Matching a prescribed maximum zone-centre phonon frequency without LO shift within a set of crystals that contain lanthanum

Which of 11 crystals that contain lanthanum has a maximum zone-centre phonon frequency without LO shift of 659.19 cm⁻¹, within 20.00 cm⁻¹? We calculate maximum zone-centre phonon frequency without LO shift for one candidate at a time, at the PBE level with Quantum ESPRESSO.

Previously calculated values of the bulk modulus for all candidates are collected in the table that follows.

```
candidate         structure  bulk modulus (GPa)
LaAlO3     cubic perovskite              193.32
La2Si2O7              Fd-3m              190.91
RbKLa2Te4              C2/m               24.27
LaPb3            Cu3Au type               47.64
LaSe              rock salt               68.52
LaIO                 P4/nmm               13.92
LaS               rock salt               80.09
LaIn3            Cu3Au type               49.74
LaBiS3                 P3m1               53.53
LaOF                 P4/nmm              104.34
La2PN                P4/mmm               86.36
```

Earlier results for crystals that contain lanthanum indicate that those with a higher bulk modulus mostly have a higher maximum zone-centre phonon frequency without LO shift, which is used to guide the search.

1. We begin with LaBiS3, obtaining 246.81 cm⁻¹.
2. Next is La2Si2O7, whose bulk modulus of 190.91 GPa is higher. Its result is 650.83 cm⁻¹.

This crystal is the one sought, and the search ends after two runs.